The aim was to find the share of Ge replaced by Si for which the lattice parameter b of Ge3SnO8 (C2/m) equals 6.0137 Å within 0.0100 Å. All runs used SevenNet-0 in SevenNet. Calculations are available only at the following settings: 0, 33.3, 66.7 and 100 %.

At 66.7 %, the calculation gives 5.8301 Å. The value falls short of the target. To establish the direction of change, a second calculation was performed at 33.3 %, yielding 5.9055 Å. The last step went in the right direction but not far enough, so the next run was made further on, at 0 %. It gives 6.0091 Å. This agrees with the target of 6.0137 Å within the tolerance, and the search ends after three runs.